### Which strain along [001] under uniaxial stress brings NbAlCoRu (P4mm) to the desired density of states near the Fermi level

Using PBEsol in VASP, I searched for the strain along [001] under uniaxial stress at which the density of states near the Fermi level of NbAlCoRu (P4mm) equals 0.684 states/eV per atom, within a tolerance of 0.006 states/eV per atom. As it stands, we can compute results at -1, 0, +1 and +2 % and at no other settings.

A first run at 0 % gave a value of 0.715 states/eV per atom. The result is too high, but a single run cannot indicate the direction. A second run at +1 % gave 0.753 states/eV per atom.

The last two runs, joined by a straight line, suggest about -0.8 %. At -1 %, the nearest setting available, the result was 0.688 states/eV per atom. With this result the target is met within the tolerance, after three runs.